Among 13 crystals of space group Cm, I am looking for one with a Debye temperature of 1551.9 K, within 8.0 K. I calculate the Debye temperature one candidate at a time with GFN1-xTB in tblite. For every candidate I already have the mean atomic mass, given in this table.

```
candidate     mean atomic mass (u)
AlGa4InAs5P                  68.86
Si7GeSn4                     62.01
Si5Ge4SnC2                   47.81
Si2Ge2Sn                     64.03
Si5Ge4PbC2                   55.18
Be6Te5Se                     64.25
Al4Ga4As3P5                  47.90
AlGa2In2AsP4                 59.49
Al5InAs5P                    54.61
Si5GeSnC3                    36.78
B6PN5                        13.82
Al2GaAsP2                    43.43
Si5Ge5Sn2                    61.75
```

Among crystals of space group Cm, earlier results show that a higher mean atomic mass mostly goes with a lower Debye temperature. I let this guide which candidate to try.

First I calculated Al5InAs5P, and the Debye temperature is 287.8 K. The value is below the target. I therefore chose B6PN5, with its lower mean atomic mass of 13.82 u, and got 1553.8 K. This crystal is the one that matches the target of 1551.9 K, so the search is complete.